Which crystal to pick among point defects in crystals that contain nitrogen for a target change in volume per atom

Among 12 point defects in crystals that contain nitrogen, the task is to find one with a change in volume per atom of 2.47 %, within 0.30 %. Candidates were run with GFN1-xTB in tblite, one by one. The distance to the site's neighbours of each candidate is known from earlier calculations and listed below.

```
candidate  crystal structure                                        defect  mean distance to neighbours (Å)
HfTi5N6                 P2/m                                        10% Pb                            2.397
TiVCN                    R3m                                         25% O                            2.073
Ti4C3N                 Pm-3m                     P-doped, cell of 32 atoms                            2.336
Ti4CN                  I-4m2                     O-doped, cell of 30 atoms                            2.145
BN                      Fmm2                     O-doped, cell of 24 atoms                            1.473
HfTi3N4                 R-3m                    Bi-doped, cell of 32 atoms                            2.338
HfTi4N5                 R-3m                                         20% C                            2.113
Ti8CN7                  Cmmm                                       14.3% P                            2.301
VN                 NiAs type                                       5.56% O                            2.033
GaB4P2N3                 R3m                    Al-doped, cell of 40 atoms                            1.881
B2AsN                   C2/m  25% O, +3% biaxial strain in the (010) plane                            1.585
B6PN5                   P31m                                         25% C                            1.616
```

Within point defects in crystals that contain nitrogen, the distance to the site's neighbours and the change in volume per atom have mostly risen together in earlier results: a larger distance to the site's neighbours, a larger change in volume per atom. That helps decide where to look.

Starting with Ti8CN7 with 14.3% P, the calculated change in volume per atom is 9.27 %.

Since the value is too high, the next candidate should have a smaller distance to the site's neighbours. That is B6PN5 with 25% C, at 1.616 Å, and it yields −3.01 %.

A linear estimate from the last two results points to a distance to the site's neighbours near 1.922 Å. The closest remaining candidate is Al-doped GaB4P2N3, at 1.881 Å, which yields −0.40 %.

A straight line through the last two results puts the target at a distance to the site's neighbours of about 2.172 Å. Of the crystals left, O-doped Ti4CN comes nearest (2.145 Å), and it gives 0.25 %.

The search aimed at 2.47 % and ends here without a hit. The results so far, together with the rule used to choose candidates, put the distance to the site's neighbours of the wanted crystal between 2.145 Å and 2.301 Å. No untried candidate lies in that window. Of the crystals computed, O-doped Ti4CN came closest, with 0.25 %.